# Screening crystals that contain oxygen by volume per atom

Our aim was to identify, among 12 crystals that contain oxygen, a crystal with a volume per atom of 9.53 Å³ to within 0.30 Å³. Each candidate's volume per atom was calculated in turn with optB88-vdW in VASP.

The mean atomic mass of every candidate is already known and is listed in the table below.

| candidate | mean atomic mass (u) |
|---|---|
| MgO2 (Pa-3) | 18.8 |
| SiO2 (P6_422) | 20.0 |
| SnO (P4/nmm) | 67.4 |
| BaO2 (I4/mmm) | 56.4 |
| Al2O3 (R-3c) | 20.4 |
| BiClO (P4/nmm) | 86.8 |
| Cu2O (Pn-3m) | 47.7 |
| Ag2O (Pn-3m) | 77.2 |
| TiO (WC type) | 31.9 |
| HfO2 (Pca2_1) | 70.2 |
| SnO2 (P4_2/mnm) | 50.2 |
| CdO (rock salt) | 64.2 |

Since earlier work on crystals that contain oxygen found that a higher mean atomic mass usually accompanies a larger volume per atom, the candidates were chosen with this in mind.

1. A first calculation, for SnO, yielded a volume per atom of 18.27 Å³.
2. That was higher than wanted, so the search continued with MgO2, which has a lower mean atomic mass at 18.8 u. Its result was 9.56 Å³.

This is the crystal that was sought, so the search ended here after two runs.